## Search among crystals of space group P3m1 for a target elastic constant C44

The target is an elastic constant C44 of 21 GPa, within 1 GPa. The candidates are 13 crystals of space group P3m1. Each run uses AM05 in SIESTA on one candidate. The following table gives the volume per atom of each candidate. The values come from earlier calculations.

```
candidate    volume per atom (Å³)
AlGaSbAs                     26.1
MgCdO2                       14.4
WMoN2                        11.6
RbAu3PBr                     28.4
TiHgN2                       14.1
Zn6Se5S                      22.0
ZnSiN2                       10.5
Rb2Au6P2IBr                  30.4
AlGaInAs3                    24.9
MgZnO2                       12.0
GaIn2Sb3                     33.4
CdCuS2                       20.8
Zn2HgS3                      21.8
```

For crystals of space group P3m1, earlier results link volume per atom and elastic constant C44. A higher value of one mostly comes with a lower value of the other. The choice of candidates follows this.

A first calculation for WMoN2 yields an elastic constant C44 of 47 GPa. This result is too high. A crystal with a larger volume per atom is therefore next. This is Zn2HgS3, with a volume per atom of 21.8 Å³. It gives 23 GPa. A linear estimate from the last two results gives a volume per atom of about 22.7 Å³. The closest remaining candidate is Zn6Se5S, with 22.0 Å³. Its result is 21 GPa. The result matches the target of 21 GPa within the tolerance. The search ends with this crystal.